The goal is to find the strain along [001] under uniaxial stress at which the Fermi velocity of HgCdTe2 (P4/mmm) comes to 7.01 ×10⁵ m/s, give or take 0.02 ×10⁵ m/s. The tool for this is LDA, run in CP2K. The calculations could be run only at -0.75, 0, +0.75 and +1.5 %.

At 0 %, the first calculation yields 7.12 ×10⁵ m/s. That is too high. A single run does not show which way to go, so a second run follows at +0.75 %. It gives 7.06 ×10⁵ m/s. Drawing a straight line through the last two results points to about +1.37 %. The closest setting we can use is +1.5 %. It gives 6.98 ×10⁵ m/s. Here the search comes up empty. The target of 7.01 ×10⁵ m/s falls between the results of the neighbouring settings +0.75 % and +1.5 %. Neither one is close enough. +1.5 % comes nearest, with 6.98 ×10⁵ m/s. Interpolating in a straight line suggests the target would be reached at about +1.22 %.